## Finding the biaxial strain in the (001) plane that gives Ga2AsP (P-4m2) a target minimum direct gap

We look for the biaxial strain in the (001) plane at which Ga2AsP (P-4m2) has a minimum direct gap of 0.552 eV, within 0.007 eV, and run PBEsol calculations in PySCF to find it. A prior relaxation with PBE provides the crystal structures for these calculations. The data set contains runs at -0.5, 0, +0.5 and +1 % only.

The search begins at 0 %, which gives 0.672 eV.

Since the value is too high and one run gives no direction, the next run goes to +1 %. It returns 0.556 eV.

The target, 0.552 eV, is reached within the tolerance, and the search stops.